This part asks at which biaxial strain in the (110) plane the volume per atom of Ge (diamond) comes to 25.395 Å³, with a tolerance of 0.070 Å³. To answer this, calculations were run with GFN1-xTB in tblite. Calculations can only be carried out at the following settings: -1.5, 0, +1.5 and +3 %.

The first run, at 0 %, gives 24.399 Å³. Because stretching a crystal usually gives it more volume, and the value at this point is too low, it makes sense to move to +3 %. This run gave 25.380 Å³. This is within the tolerance of the target, so the search ends here.